# A crystal with a chosen band gap, picked from crystals of space group Cm

Among 9 crystals of space group Cm, which one has a band gap of 0.412 eV, within 0.100 eV? HSE06 calculations in VASP are run for one candidate at a time. For every candidate, the mean atomic mass is already known. It is listed below.

```
candidate       mean atomic mass (u)
Al2GaCd3As3Se3                 76.88
Cu2HgSiTeSeS2                  78.31
LaLu3Y2O9                      65.71
Ag2HgSiTe3Se                  113.27
MgVSbO6                        32.56
Ag2HgSiTe3O                   105.40
Ag2HgSiTe3S                   107.41
Ge2Bi2Te5                     133.47
MgHgS2                         72.25
```

For crystals of space group Cm, earlier results indicate that the band gap is mostly smaller where the mean atomic mass is higher. The search uses this to decide which candidate to try. Starting with LaLu3Y2O9 gives a band gap of 5.433 eV. Above the target. A higher mean atomic mass is needed, so Ge2Bi2Te5 comes next, with 133.47 u. Its result is 0.405 eV. That matches 0.412 eV. Search done after two runs.